Here the candidates are 13 crystals that contain phosphorus, and the target is a minimum direct gap of 2.1 eV within 0.1 eV. We compute it with HSE06@PBE in GPAW for one crystal at a time. Before the calculations, all structures were relaxed with a different method, PBE. For each candidate we already have the mean atomic mass, which is shown here.

| candidate | structure | mean atomic mass (u) |
|---|---|---|
| Ga8AsP7 | F-43m | 53.1 |
| Au2AsPO8 | C2 | 52.3 |
| Ga7InAs3P5 | Cm | 61.4 |
| Na5SrCaP3 | I-4m2 | 33.6 |
| NaLiP2F12 | R-3m | 20.0 |
| Al2InP3 | P3m1 | 43.6 |
| Al4In4Sb3AsP4 | R3m | 70.7 |
| Al3In3AsP5 | Pmm2 | 54.6 |
| Na5Sb5P6H2 | Cm | 50.6 |
| Al6SbAs4P | Cm | 51.2 |
| Li3PSe2S2 | P-42_1m | 34.2 |
| KAg2PS4 | I-42m | 51.8 |
| Ga6As5P | P3m1 | 68.7 |

Previous results for crystals that contain phosphorus indicate that the minimum direct gap is mostly smaller when the mean atomic mass is higher. That helps us choose among the candidates.

We start with KAg2PS4 and obtain 3.2 eV. The value exceeds the target, so Al3In3AsP5, with a higher mean atomic mass of 54.6 u, comes next and gives 1.9 eV. With the value too low, the next choice is Ga8AsP7, which has a lower mean atomic mass of 53.1 u and gives 2.1 eV. So this is the crystal we were looking for.